## The mean nearest-neighbour distance of crystals that contain gallium: a screening study

Which of 11 crystals that contain gallium has a mean nearest-neighbour distance of 2.48 Å, within 0.02 Å? The mean nearest-neighbour distance is calculated with MACE-MPA-0+D3(BJ) in MACE, one candidate at a time. The candidates and their known mean atomic mass are as follows.

| candidate | mean atomic mass (u) |
|---|---|
| Ga4InP5 (R3m) | 54.9 |
| Al2Ga2AsP3 (Pm) | 45.2 |
| Ga3InS4 (P3m1) | 56.5 |
| Ga2O3 (C2/m) | 37.5 |
| Ga2Tl2Se3S (P3m1) | 102.1 |
| Al2Ga2As3P (Pm) | 56.1 |
| Ga6SbAsP4 (Cm) | 61.6 |
| AlGa3Sb4 (P-43m) | 90.4 |
| Ga8Te2Se3S3 (P3m1) | 71.6 |
| Ga2SeS4 (C2/m) | 49.5 |
| MgAlGa3CdO8 (R3m) | 35.8 |

In earlier results for crystals that contain gallium, the mean nearest-neighbour distance is mostly larger when the mean atomic mass is higher. This relation is used to select the next candidate. Candidate 1 is MgAlGa3CdO8, and the result is 1.97 Å. This is below the target, so the next candidate has a higher mean atomic mass: AlGa3Sb4, with a mean atomic mass of 90.4 u. It gives 2.65 Å. From a straight line through the last two results, the target corresponds to a mean atomic mass of about 76.8 u. The nearest candidate left is Ga8Te2Se3S3, with 71.6 u. It gives 2.45 Å. Outcome of the screening: no match. Expected range of mean atomic mass, from the results and the search rule: 71.6 u to 90.4 u. Untried candidates in that range: none. Closest computed value: 2.45 Å, for Ga8Te2Se3S3.